# Ga2TeSe2 (I4_1md): share of Se replaced by S required for a given Young's modulus

Target: a Young's modulus of 48.3 GPa within 0.4 GPa for Ga2TeSe2 (I4_1md). Variable: share of Se replaced by S. Calculations: PBEsol, VASP 6.6.1. The admissible settings are 0, 25, 50, 75 and 100 %, and no others.

Run 1 (75 %): 46.1 GPa.
Since the value is too low and one run cannot show the direction, the next run is at 25 %. It gives 41.7 GPa.
Estimate (straight line, last two runs): 100 %. Available setting closest to it: 100 %, with 48.2 GPa.
This is within the tolerance, and the search ends.

The following table gives every run above, in chronological order.

| share replaced (%) | Young's modulus (GPa) |
|---|---|
| 75 | 46.1 |
| 25 | 41.7 |
| 100 | 48.2 |